# Tuning the mean nearest-neighbour distance of TiNiGe (half-Heusler) by share of Ti replaced by Zr

At which share of Ti replaced by Zr does TiNiGe (half-Heusler) reach a mean nearest-neighbour distance of 2.4905 Å, within 0.0050 Å? We answer this with r2SCAN calculations in the unnamed plane-wave code. Any run has to use one of 0, 25, 50, 75 and 100 %.

A first run at 25 % returns 2.4440 Å. Too low so far. To find the right direction, a second run at 50 % is made, giving 2.4755 Å. Going further in the same direction, 75 % returns 2.4915 Å. That is close enough to the target of 2.4905 Å, and the search stops here. An interpolation between runs gives about 73.4 % for exactly 2.4905 Å.